Calculations with PBEsol in VASP are used to find which of 13 crystals that contain gadolinium has a volume per atom of 22.05 Å³, within 0.50 Å³. They are made for one candidate at a time. For every candidate the mean atomic mass is already known, and the table below lists it.

| candidate | structure | mean atomic mass (u) |
|---|---|---|
| GdNi2Si2 | I4/mmm | 66.2 |
| GdLuO3 | P-3m1 | 76.0 |
| GdGa3O6 | R3 | 46.2 |
| Gd2Pd2Pb | P4/mbm | 146.9 |
| Gd2CuO4 | I4/mmm | 63.1 |
| GdCo2Ge2 | I4/mmm | 84.1 |
| Gd3RuO7 | Cmcm | 62.3 |
| GdC | rock salt | 84.6 |
| Gd2SeS | R-3m | 106.4 |
| GdGa8Ru4 | I4/mmm | 86.1 |
| GdBi | rock salt | 183.1 |
| GdCo2Ni3 | Cmmm | 75.2 |
| GdIn | CsCl type | 136.0 |

Within crystals that contain gadolinium, earlier results show a higher mean atomic mass mostly paired with a larger volume per atom, and this is what guides the choice here.

The first candidate is GdCo2Ni3, whose volume per atom comes out as 13.17 Å³. This is too low, so the next candidate should have a higher mean atomic mass: GdIn, with a mean atomic mass of 136.0 u. It gives 26.25 Å³. The two latest results, taken on a straight line, point to a mean atomic mass of roughly 116.5 u. We choose Gd2SeS, whose mean atomic mass of 106.4 u is the nearest remaining, and obtain 22.42 Å³. The result meets the target of 22.05 Å³ within the tolerance, and this crystal is the one sought.